We look for an effective electron mass of 0.48 mₑ, within 0.02 mₑ, among 12 crystals of four elements. Each candidate gets its own AM05 calculation in SIESTA 5.4.2.

For each candidate, the band gap is known from earlier calculations. The table shows these values.

| candidate | band gap (eV) |
|---|---|
| Ca3LaTa3O12 (R3m) | 3.1 |
| AlGa3In4N8 (Pm) | 0.5 |
| ZnBe3SO3 (Pm) | 1.7 |
| ZrSiGe2O8 (P3m1) | 2.8 |
| Ag2SnBr4Cl2 (I4/mmm) | 1.1 |
| ZnCd3Te3Se (Amm2) | 0.7 |
| AlIn2Cu3O6 (C2/m) | 0.6 |
| KLaHf2O6 (Amm2) | 3.4 |
| Cd2SiSnO6 (R3) | 0.7 |
| TiSnPb2O6 (Fm-3m) | 2.5 |
| RbMg4As2P (P4/mmm) | 1.3 |
| Li2TaSbO6 (R-3) | 2.7 |

Among crystals of four elements, those with a larger band gap mostly have a larger effective electron mass. We use this trend to choose the next candidate.

The search begins with KLaHf2O6. The result is 0.58 mₑ.

The result is above the target, so we pick a crystal with a smaller band gap. This is ZrSiGe2O8, with 2.8 eV. It yields 0.48 mₑ.

The result matches the target within the tolerance. The search ends with this crystal after two runs.